### Which of the films that contain selenium has the wanted electron affinity?

We looked for a crystal among 12 films that contain selenium whose electron affinity is 4.035 eV, with a tolerance of 0.070 eV. Each candidate was calculated in turn with r2SCAN in GPAW. For each candidate, the band gap is known from previous calculations:

| candidate | crystal structure | film | band gap (eV) |
|---|---|---|---|
| LiInSe2(010) | Pna2_1 | 8.4 Å | 2.329 |
| ZnHgSeS(11-20) | R3m | 6.0 Å | 1.763 |
| ZnCdSeS(010) | Pmc2_1 | 21.1 Å | 1.734 |
| Zn2BeSeS2(010) | Imm2 | 16.7 Å | 3.179 |
| Cd2SeS(100) | Pmn2_1 | 6.4 Å | 1.989 |
| BaSe(001) | rock salt | 10.0 Å | 2.350 |
| CdSe(11-20) | wurtzite | 8.6 Å | 1.960 |
| Cu2GeSe3(100) | Imm2 | 4.0 Å | 0.812 |
| CaSe(001) | rock salt | 11.8 Å | 2.693 |
| ZnCu2GeSe2S2(110) | Pmn2_1 | 10.0 Å | 1.266 |
| Pb4Te2SeS(010) | C2/m | 11.0 Å | 0.450 |
| Cd3Se2S(010) | Cmc2_1 | 11.0 Å | 1.633 |

Our choice was guided by earlier results for films that contain selenium, where those with a larger band gap mostly have a smaller electron affinity.

We started with ZnCdSeS(010), which gives 4.130 eV. Since this is too high, the next candidate should have a larger band gap. We chose ZnHgSeS(11-20) (1.763 eV) and got 4.158 eV. With ZnHgSeS(11-20) the value moved the wrong way, even though the rule of thumb said otherwise. The band gap alone does not settle it, so we went on. Since the result is too high, CdSe(11-20) is chosen next for its larger band gap of 1.960 eV. Its calculated value is 4.151 eV. This is too high, so next we tried a crystal with a larger band gap: Cd2SeS(100), whose band gap is 1.989 eV. It gives 4.000 eV. That is close enough, so this is the one.